# Finding a crystal with a chosen formation energy among crystals of space group Cmmm

We have 12 crystals of space group Cmmm and want the one whose formation energy is −1.825 eV/atom, give or take 0.070 eV/atom. Each candidate is calculated separately with r2SCAN in GPAW.

For each candidate, the volume per atom is known from earlier work. The table lists them.

| candidate | volume per atom (Å³) |
|---|---|
| GaMo3 | 15.500 |
| RuWO4 | 10.830 |
| TaNb3W4 | 16.869 |
| HfTaNb2C4 | 11.484 |
| TaSi | 15.625 |
| ZrNb5N6 | 10.936 |
| AlMo | 15.165 |
| TiVSi2 | 13.660 |
| SnSiO4 | 9.857 |
| Al3Ni2Ru | 12.342 |
| CaCu2Pt3 | 16.807 |
| GeSnO4 | 10.646 |

A rule of thumb from earlier work on crystals of space group Cmmm: where the volume per atom is larger, the formation energy is mostly higher. This guides the choice here. For RuWO4, the first one tried, the formation energy is −1.688 eV/atom. Too high. A smaller volume per atom should help, so GeSnO4 is next, with a volume per atom of 10.646 Å³, and it gives −1.805 eV/atom. So this crystal is the one, found after two runs.